Using WC in FLEUR, we compute the net spin moment per atom of 10 crystals that contain vanadium one by one until a candidate reaches 0.870 μB within 0.030 μB. We relax all crystal structures with r2SCAN before these calculations.

The following table collects the density of states near the Fermi level of each candidate as obtained in earlier calculations.

```
candidate          DOS within 0.2 eV of the Fermi level (states/eV per atom)
HfVO4 (P4/mmm)                                                         0.382
VO2 (P4_2/mnm)                                                         0.514
VAg3 (Cu3Au type)                                                      0.710
HfVO4 (R-3m)                                                           0.514
VCu3 (P6_3/mmc)                                                        0.893
VCo (CsCl type)                                                        1.043
VRh (CsCl type)                                                        1.557
V3Zn (Cu3Au type)                                                      1.479
Ti3VN4 (Pm-3m)                                                         0.581
VPt (CsCl type)                                                        1.741
```

The choice follows a trend from earlier results: among crystals that contain vanadium, a higher density of states near the Fermi level mostly comes with a larger net spin moment per atom. The search begins with VCo, which yields 0.930 μB. The value exceeds the target. We therefore choose VAg3, whose density of states near the Fermi level is lower at 0.710 states/eV per atom, and obtain 0.873 μB. This crystal fulfils the criterion, which concludes the search.